Strain along [001] under uniaxial stress required for a given volume per atom in CdTe (zinc blende)

For CdTe (zinc blende), the strain along [001] under uniaxial stress is varied until the volume per atom comes to 35.434 Å³ within 0.010 Å³. Method: r2SCAN, program: VASP. Runs are possible only at the following settings: 0, +1, +2 and +3 %.

Run 1, at 0 %: 35.257 Å³. The value so far is too low. Since stretching a crystal usually gives it more volume, the next setting was taken on the side this indicates: +2 %, which gave 35.393 Å³. The linear estimate is about +2.6 %. Nearest setting: +3 %. Result: 35.460 Å³. The results for the neighbouring settings +2 % and +3 % enclose the target of 35.434 Å³, but neither lies within the tolerance, so no suitable setting was found. The nearer of the two is +3 %, which gave 35.460 Å³. Interpolating linearly, the target is reached at about +2.6 %.